The longitudinal speed of sound of crystals of three elements: a screening study

Calculations with LDA in SIESTA are made one candidate at a time to find which of 10 crystals of three elements has a longitudinal speed of sound of 5.4 km/s, within 0.2 km/s.

Values of volume per atom for all candidates are available from previous calculations:

| candidate | structure | volume per atom (Å³) |
|---|---|---|
| TaVN2 | P-3m1 | 9.4 |
| GaInAs2 | R3m | 25.0 |
| HfTi3N4 | Pm-3m | 9.8 |
| Zr3CN | R3c | 14.4 |
| NaLi5Bi2 | P3m1 | 21.4 |
| CaSn3Te4 | Pm-3m | 30.9 |
| GaInP2 | R3m | 22.4 |
| ZrHfN2 | P4/mmm | 11.4 |
| GaInSb2 | R3m | 31.1 |
| K2BaS2 | P-3m1 | 30.4 |

In earlier results for crystals of three elements, the longitudinal speed of sound is mostly lower when the volume per atom is larger. This relation is used to select the next candidate. The calculation for K2BaS2, chosen first, gives a longitudinal speed of sound of 4.3 km/s. Since the value falls short of the target, a crystal with a smaller volume per atom is chosen next. This is GaInAs2, at 25.0 Å³, which gives 4.4 km/s. With the result too low, the search turns to a smaller volume per atom. GaInP2, with 22.4 Å³, gives 5.4 km/s. The search ends here, since this crystal meets the target within the tolerance.